Here the share of As replaced by Bi serves as the setting to be tuned. The goal is a lattice parameter a of 6.39 Å for LiMgAs (half-Heusler), within 0.03 Å, as calculated with PBEsol+D3 in GPAW 26.7.0. The calculations are available only at the following settings: 0, 25, 50, 75 and 100 %.

The first run, at 0 %, gives 6.10 Å. The first run was made at an extreme setting. Its result was too low. This left only the settings on one side as candidates. The next choice was 25 %, which gave 6.25 Å. Following a straight line through the two latest results, the target should lie near 48 %. The run is made at 50 % and yields 6.40 Å. The result meets the target of 6.39 Å within the tolerance. No further run is needed, and the search ends after three runs.